From a set of 14 crystals that contain gallium, a crystal with a mean nearest-neighbour distance of 2.1310 Å, within 0.0200 Å, is to be found. For this, MACE-MPA-0 calculations in MACE 0.3.16 are carried out on one candidate after another. The mean atomic mass is already known for each candidate and is listed in the following table.

| candidate | mean atomic mass (u) |
|---|---|
| Zn4GaInO7 (P6_3/mmc) | 42.93 |
| Sr2TaGaO6 (Fm-3m) | 52.19 |
| Sc2AlGaN4 (P4/mmm) | 30.33 |
| GaN (NiAs type) | 41.87 |
| Ga3BAs4 (P-43m) | 64.96 |
| NaGa2AgSe4 (I-4) | 73.27 |
| GaIn3As3P (Pmm2) | 83.74 |
| AlGa2InS6 (Cm) | 47.36 |
| Mn2Ga (I4/mmm) | 59.87 |
| AlGaPt (half-Heusler) | 97.26 |
| Sc3GaN4 (P-6m2) | 32.58 |
| Al2Ga3As5 (R3m) | 63.77 |
| Ga3AsN2 (Imm2) | 52.02 |
| Ga2Ge2O7 (Fd-3m) | 36.06 |

In earlier results for crystals that contain gallium, the mean nearest-neighbour distances and mean atomic masses mostly rise together: a higher mean atomic mass goes with a larger mean nearest-neighbour distance. The search draws on this.

For Mn2Ga, the first candidate, the result is 2.4452 Å.

This is above the target, so a crystal with a lower mean atomic mass is taken next. The choice is Sc3GaN4, whose mean atomic mass is 32.58 u, and it gives 2.1219 Å.

This satisfies the tolerance, so the crystal is the one sought. The search required two runs in total.